Here we look for a crystal with a formation energy of −1.92 eV/atom, within 0.08 eV/atom, among 12 crystals of four elements. One candidate at a time is calculated with PBEsol using VASP.

Earlier calculations give the mean nearest-neighbour distance of each candidate, listed in the table below.

| candidate | mean nearest-neighbour distance (Å) |
|---|---|
| NiCuAuSn (F-43m) | 2.70 |
| Ca2CdC3N6 (C2/m) | 1.53 |
| SnPbOF2 (Pmmn) | 2.28 |
| GeBiSbTe4 (R3m) | 2.99 |
| Si5Ge3SnC3 (Pm) | 2.06 |
| TiTaSi2Ge2 (C2) | 2.57 |
| Al2NiCu4Ag (R3m) | 2.48 |
| AlAgSiSe4 (I-4) | 2.36 |
| La2MgSiO6 (P4/mmm) | 1.98 |
| CdNi2SiO6 (P-3m1) | 1.88 |
| Ge6TeSe2S3 (P2/m) | 2.73 |
| YIn2Cu3O6 (C2/m) | 1.92 |

Since earlier results for crystals of four elements show that a larger mean nearest-neighbour distance mostly comes with a higher formation energy, the mean nearest-neighbour distance gives us a hint about where to look. First on the list is TiTaSi2Ge2, which gives a formation energy of −0.50 eV/atom. That is too high, so next is a crystal with a smaller mean nearest-neighbour distance: La2MgSiO6, at 1.98 Å. It gives −3.18 eV/atom. A straight line through the last two results puts the target at a mean nearest-neighbour distance of about 2.26 Å. Among the crystals left, SnPbOF2 comes nearest (2.28 Å), and it gives −1.89 eV/atom. That value is close enough to the target of −1.92 eV/atom, and this crystal is the one the search was after. It took three runs.